Here the task is to find, among 15 films with (100) faces that contain copper, a crystal whose surface energy is 1.587 J/m², with a tolerance of 0.050 J/m². Each candidate is calculated separately with EAM, running LAMMPS.

Earlier calculations give me the mean nearest-neighbour distance for each candidate, as follows.

```
candidate      crystal structure    film  mean nearest-neighbour distance (Å)
Cu2Pt(100)                I4/mmm   5.5 Å                                2.512
TiCu2Mo(100)              Pmn2_1   8.8 Å                                2.606
AlCu(100)                   C2/m  15.7 Å                                2.472
CoCu4(100)                  C2/m   7.3 Å                                2.489
NiCu2Ag(100)               I-4m2   5.5 Å                                2.577
AlCu3Pt4(100)             I4/mmm   5.9 Å                                2.583
NiCu(100)                   C2/m  13.6 Å                                2.488
Al2CuAg(100)                Imm2   7.3 Å                                2.675
Co3NiCu2(100)               C2/m   6.2 Å                                2.483
CoNiCuMo(100)              I-4m2   5.4 Å                                2.504
CoCuAg2(100)                Ama2   6.5 Å                                2.607
Al2Cu(100)                I4/mcm  12.0 Å                                2.512
AlCu8(100)                I4/mmm   7.6 Å                                2.531
Al5Cu(100)                  Cmmm   5.9 Å                                2.633
Al6Cu(100)                  C2/m  11.2 Å                                2.619
```

Earlier results for films with (100) faces that contain copper show that those with a larger mean nearest-neighbour distance mostly have a lower surface energy. I use this to guide my choice.

The first candidate is Al2Cu(100). It gives 1.306 J/m². The value falls short, so I look for a smaller mean nearest-neighbour distance and pick AlCu(100), at 2.472 Å. Its result is 1.598 J/m². This is near enough to 1.587 J/m², and I take this crystal as the one sought.